Among 11 crystals that contain europium, we look for a maximum atomic spin moment of 6.67 μB, within 0.01 μB. Calculations with PBE+U in VASP test the candidates one after another. From earlier calculations, we already have the volume per atom for each candidate:

```
candidate   structure  volume per atom (Å³)
Eu2Mg3Sb4        Cmce                 27.64
EuTlPd           Pnma                 25.69
Eu2Cu6Si5      I4/mmm                 16.41
SrEu4Se5         C2/m                 30.58
La3Eu3Al22         Cm                 21.19
Eu2CrC2          Pnma                 19.48
Eu5B4P6        P4/mbm                 19.90
EuV6Sn6        P6/mmm                 19.10
Eu2InTl2         Pbam                 33.43
EuSc2PtSi3       Pnma                 19.01
Eu4Ir7As6       Im-3m                 18.56
```

We can use a trend here. Earlier results for crystals that contain europium show that the maximum atomic spin moment is mostly larger where the volume per atom is larger. This points to the next candidate. Candidate one is SrEu4Se5. Its calculated maximum atomic spin moment is 6.73 μB. The value is above the target. Next is La3Eu3Al22, with a smaller volume per atom of 21.19 Å³. It gives 6.70 μB. That is too high. So a crystal with a smaller volume per atom comes next: Eu2Cu6Si5, whose volume per atom is 16.41 Å³. It gives 6.66 μB. The result matches 6.67 μB within the tolerance. The search among the crystals stops here.